At which shear strain between [100] and [001] does Pt2Si (I4/mmm) reach a mean nearest-neighbour distance of 2.460 Å, within 0.002 Å? We determine this by r2SCAN calculations with the unnamed code. No settings other than 0, +1.12, +2.25 and +3.38 % can be used for a run.

The first run, at 0 %, gives 2.471 Å.

Because the opening run was made at an extreme setting and already gave a value that is too high, the search can only move in one direction. We continue with +1.12 %, which yields 2.460 Å. The result is within the tolerance, which completes the search. In total we made two runs.